The task in this entry is to find the biaxial strain in the (11-20) plane at which the volume per atom of GeSiC2 (P3m1) comes to 11.81 Å³, with a tolerance of 0.04 Å³. I use PBEsol in the unnamed plane-wave code. Only the settings 0, +1.2, +2.4 and +3.6 % are open to calculation.

A first calculation at 0 % yields 11.10 Å³. With the value too low at this point, I use the fact that stretching a crystal usually gives it more volume. Accordingly I run +1.2 % next, which gives 11.33 Å³. The linear estimate through the last two points is +3.7 %. Taking the nearest available setting, +3.6 %, I obtain 11.80 Å³. This result lies close enough to 11.81 Å³, and the search ends after three runs.